Searching films with (110) faces for the desired maximum atomic spin moment

This section follows a search through 12 films with (110) faces for a maximum atomic spin moment of 2.821 μB, with a tolerance of 0.090 μB, where each candidate was calculated in turn with LDA in SIESTA.

Earlier calculations give the mean nearest-neighbour distance of every candidate, and these values are collected in the following table.

| candidate | crystal structure | film | mean nearest-neighbour distance (Å) |
|---|---|---|---|
| Mn2Fe3Ni5(110) | – | 9 Å, Mn at the surface | 2.410 |
| FeNi(110) | P4/mmm | 5.2 Å | 2.399 |
| AlFeRh2(110) | – | 8 Å, Fe at the surface | 2.497 |
| Al5Fe2Ni7(110) | – | 14 Å, Fe at the surface | 2.405 |
| MnPtSb(110) | half-Heusler | 6.6 Å | 2.584 |
| Mg3Ni2O5(110) | – | 7 Å, Ni at the surface | 2.005 |
| CoNiPd2(110) | Pmmm | 8.5 Å | 2.463 |
| MnFe(110) | CsCl type | 5.9 Å | 2.324 |
| MnZn2Ni3(110) | – | 12 Å, Mn at the surface | 2.408 |
| Fe2RuOs(110) | – | 8 Å, Os at the surface | 2.497 |
| Fe2PdPt(110) | Pmmm | 8.7 Å | 2.568 |
| FeCu3(110) | – | 10 Å, Fe at the surface | 2.435 |

Earlier results for films with (110) faces show that those with a larger mean nearest-neighbour distance mostly have a larger maximum atomic spin moment, and this guided the choice of candidates. The first candidate is Al5Fe2Ni7(110), whose maximum atomic spin moment comes out as 2.928 μB. The value is too high, which points to a crystal with a smaller mean nearest-neighbour distance, and FeNi(110), whose mean nearest-neighbour distance is 2.399 Å, yields 2.864 μB. The value is close enough to 2.821 μB to identify this crystal as the one sought, after two runs.